Calculations with PBEsol in VASP are used to find the biaxial strain in the (0001) plane at which Sc3GaIn3N7 (R3m) has a volume per atom of 11.65 Å³, within 0.02 Å³. The workflow accepts 0, +0.75, +1.5 and +2.25 % as settings and no others.

At +1.5 %, the first run yields 11.79 Å³.

The result is too high, and because stretching a crystal usually gives it more volume, the search moves to 0 %. This run gives 11.53 Å³.

The last two runs define a straight line that meets the target at about +0.69 %. The nearest possible setting, +0.75 %, yields 11.66 Å³.

This value is close enough to the target, and the search stops here.